Using Stillinger-Weber in LAMMPS, we calculate the Young's modulus of 15 crystals that contain sulfur one after another until one reaches 80 GPa within 2 GPa.

Earlier calculations provide the mean nearest-neighbour distance for every candidate, as the following table shows.

```
candidate     structure  mean nearest-neighbour distance (Å)
Zn4TeSeS2          Pmm2                               2.4294
Cd3HgTe3S          P3m1                               2.6910
Cd3Hg3Te4S2          Pm                               2.6584
Zn2Hg2TeSe2S       P3m1                               2.5098
Hg10TeSe8S           Cm                               2.6207
Zn3Cd3Te4SeS         Pm                               2.5715
Cd5Te3SeS            Pm                               2.6618
CdZnS2              R3m                               2.3856
Zn5Cd2SeS6          R3m                               2.3761
Cd3HgSe2S2         Pmm2                               2.5659
ZnCd3SeS3          Amm2                               2.4543
Cd2TeS           Pmn2_1                               2.5941
ZnHgSeS            Pmm2                               2.4448
Hg4SeS3           P-43m                               2.5519
ZnCd4Se3S2         Imm2                               2.4990
```

In earlier results for crystals that contain sulfur, the Young's modulus is mostly lower where the mean nearest-neighbour distance is larger. This guides which candidate we examine next.

A first calculation for Cd3HgTe3S gives 55 GPa. The value falls short of the target, and we choose Hg4SeS3, whose mean nearest-neighbour distance is smaller at 2.5519 Å. It gives 61 GPa. To bring the value up, we select ZnHgSeS, whose mean nearest-neighbour distance of 2.4448 Å is smaller, and obtain 72 GPa. Since the result is too low, the next candidate has a smaller mean nearest-neighbour distance. For CdZnS2 (2.3856 Å), we obtain 99 GPa. The last two results place the target at a mean nearest-neighbour distance of about 2.4273 Å on a straight line. Nearest among the remaining crystals is Zn4TeSeS2 (2.4294 Å), which gave 81 GPa. This crystal meets the requirement, and no further candidates need checking.